Runs with PBEsol in VASP are used to find the biaxial strain in the (001) plane that brings the band gap of KLaTiO4 (P4/nmm) to 2.42 eV, within 0.01 eV. Calculations are available only at -1.6, -0.8, 0, +0.8 and +1.6 %.

A first run at 0 % yields 2.40 eV.

The result lies below the target, and one run cannot tell which way to move. Trying +0.8 % gives 2.38 eV.

A linear estimate from the last two runs puts the target near −0.80 %. The closest available setting is −0.8 %, which gives 2.43 eV.

The search therefore ends, since the result is within the tolerance.